**Screening crystals that contain scandium for a wanted value of formation energy**

I search 14 crystals that contain scandium for a formation energy of -0.62 eV/atom, allowing 0.07 eV/atom. One candidate at a time, I compute the formation energy with LDA in VASP. For each candidate I already know the mean nearest-neighbour distance from earlier calculations:

| candidate | mean nearest-neighbour distance (Å) |
|---|---|
| ScZrInCo2 (Cmmm) | 2.540 |
| ScNi2Sb (Heusler) | 2.647 |
| Sc2AsO (R-3m) | 2.376 |
| YSc2AlN4 (Pmmm) | 2.157 |
| Sc2TiGeO6 (R3) | 1.984 |
| YSc2InN4 (P4/mmm) | 2.254 |
| ScInN2 (I4_1/amd) | 2.213 |
| YSc7N8 (Cmmm) | 2.200 |
| Sc2Al2InN5 (C2/m) | 2.105 |
| ScTi6Ta (P-6m2) | 2.833 |
| Sc7InN8 (Cmmm) | 2.203 |
| Sc3GaIn2N6 (C2/m) | 2.183 |
| ScSb3Te5Se (Pm) | 2.866 |
| YScGa2N4 (P4mm) | 2.016 |

Earlier results for crystals that contain scandium show that those with a larger mean nearest-neighbour distance mostly have a higher formation energy. I use this to choose the next candidate.

First I calculate Sc2AsO: -2.22 eV/atom. Too low. I move to a larger mean nearest-neighbour distance and choose ScSb3Te5Se (2.866 Å), which gives -0.43 eV/atom. I draw a straight line through the last two results. It meets the target at a mean nearest-neighbour distance near 2.814 Å, so I take ScTi6Ta, with 2.833 Å, and get 0.06 eV/atom. This is against the rule of thumb: ScTi6Ta lies further from the target. Other factors besides the mean nearest-neighbour distance matter, so I keep searching. To bring the value down I need a smaller mean nearest-neighbour distance, so I calculate ScNi2Sb (2.647 Å) and find -0.62 eV/atom. This is the crystal I was looking for, found after four runs.